## Search for a target band gap among crystals with the rock-salt structure

Calculations with PBE0 in the unnamed plane-wave code, carried out for one candidate at a time, are used to find which of 10 crystals with the rock-salt structure has a band gap of 3.17 eV within 0.20 eV. The calculations start from structures that had already been relaxed with PBE. The following table gives the known mean atomic mass of every candidate.

```
candidate  mean atomic mass (u)
MgTe                      75.95
KCl                       37.27
ScN                       29.48
RbCl                      60.46
MgSe                      51.64
MnSe                      66.95
MgS                       28.18
MgO                       20.15
LiCl                      21.20
NaCl                      29.22
```

In earlier work on crystals with the rock-salt structure, crystals with a higher mean atomic mass were mostly found to have a smaller band gap. The search uses this tendency to select candidates.

For the first candidate, KCl, the calculation gives 7.09 eV. As the result exceeds the target, the next candidate has a higher mean atomic mass. This is MnSe, at 66.95 u, which gives 3.22 eV. The result matches the target of 3.17 eV within the tolerance, so this is the crystal that was looked for.